To find the share of Sn replaced by Se for which the gap between filled and empty levels of SnS2 (P6_3mc) equals 1.621 eV within 0.050 eV, we run a series of MS-PBEl calculations in VASP. The geometries were taken from an earlier relaxation carried out with HSE06+D3. Runs are only possible at the following settings: 0, 5.56, 12.5 and 25 %.

The search begins at 12.5 %, with a result of 1.366 eV. Since the result is too low and the direction is not yet known, a second run at 5.56 % is needed. It yields 1.651 eV. That is within the tolerance, so the search stops here. An interpolation between the runs places the exact value of 1.621 eV at roughly 6.29 %.